## Finding the biaxial strain in its plane that gives Tl4O3 (single layer) the band gap we want

The question here is simple: which biaxial strain in its plane gives Tl4O3 (single layer) a band gap of 1.010 eV, to within 0.010 eV? We answer it step by step with PBEsol calculations in Quantum ESPRESSO. Runs are possible at -2, -1, 0, +1 and +2 %, and at no other settings in between or beyond these.

The first run, at +2 %, gives 1.067 eV. Our first run sat at one end of the range of settings, and the value it gave was too high. The only way forward is towards the other end, so we try 0 % next and obtain 0.962 eV. A straight line through the last two runs reaches the target at about +0.9 %. The nearest setting available is +1 %, which gives 1.009 eV. That is close enough to the target of 1.010 eV, and we can stop.

To sum up, the following table gathers the runs described so far, listed in the order in which they were done.

```
strain (%)  band gap (eV)
2                   1.067
0                   0.962
1                   1.009
```